This search varies the strain along [001] under uniaxial stress for RbKCa2F6 (Fm-3m). The target is a band gap of 6.196 eV, give or take 0.005 eV. The calculations use PBE in GPAW. Runs are possible only at 0, +1, +2 and +3 %.

We start at 0 %. The result is 6.262 eV.

The first run at an extreme setting gave a value that was too high. This leaves settings on one side only. We therefore try +2 %. The result is 6.194 eV. That is within the tolerance. The search ends at +2 %, with 6.194 eV, after two runs.